# Locating a chosen band gap among crystals of space group C2 that contain chlorine

Among 9 crystals of space group C2 that contain chlorine, we look for one whose band gap comes to 0.264 eV, allowing 0.030 eV. The band gap is obtained with PBE in VASP, candidate by candidate. The table below lists the mean atomic mass of each candidate, which is already known.

| candidate | mean atomic mass (u) |
|---|---|
| Al2Cu2SbPCl2 | 50.6 |
| Zn2GeP2Cl2 | 48.0 |
| Cu6TeSCl2 | 61.2 |
| Cd4Sb6ICl | 111.9 |
| Au6TeSCl2 | 141.2 |
| Cd4Bi6ICl | 155.5 |
| Au4BrN3Cl2 | 98.1 |
| Au4Br2N3Cl | 102.5 |
| Ag6TeSCl2 | 87.8 |

Earlier results for crystals of space group C2 that contain chlorine show that those with a higher mean atomic mass mostly have a smaller band gap. This trend guides the choice of candidates.

A first calculation, for Ag6TeSCl2, yields a band gap of 0.498 eV.

Since the value exceeds the target, the search moves to Cd4Sb6ICl, whose mean atomic mass of 111.9 u is higher. Its result is 0.753 eV.

With Cd4Sb6ICl, the result departs from the target rather than approaching it. This shows that the mean atomic mass is not all that matters, and the search continues. Being too high, the value points to a higher mean atomic mass. Accordingly, Cd4Bi6ICl (155.5 u) is calculated next, giving 0.251 eV.

The crystal sought is therefore this one, found within the tolerance of the target after three runs.